This section searches 11 crystals that contain tantalum for one with a formation energy of -0.927 eV/atom to within 0.060 eV/atom, calculating the formation energy of each candidate in turn with PBEsol in the unnamed code. Table: mean nearest-neighbour distance of the candidates, from earlier calculations.

```
candidate   structure  mean nearest-neighbour distance (Å)
TiTaCN          P-6m2                                2.183
Ta3WSi2          Fmm2                                2.568
HfTa2Nb2N5       I4mm                                2.182
Ta3MoC4          Pmmm                                2.199
HfTa3Se8         Pmmm                                2.540
CaMg14Ta        P-6m2                                3.056
TaNbVN3          Amm2                                2.144
Ta8Nb2C5         C2/m                                2.177
TaRuO4         Pmn2_1                                1.927
TaNbRuO6         C2/m                                1.983
TaMoN          P4/nmm                                2.167
```

In earlier results for crystals that contain tantalum, mean nearest-neighbour distance and formation energy mostly rise together, with a larger mean nearest-neighbour distance corresponding to a higher formation energy. Candidates are chosen accordingly.

TaNbVN3 is taken first. Result: -1.291 eV/atom.

The result is too low. Ta3MoC4, with a larger mean nearest-neighbour distance of 2.199 Å, follows and gives -0.490 eV/atom.

Too high. Moving to a smaller mean nearest-neighbour distance, TaMoN (2.167 Å) is calculated next and gives -0.896 eV/atom.

This crystal satisfies the tolerance for the target value -0.927 eV/atom, which ends the search after three runs.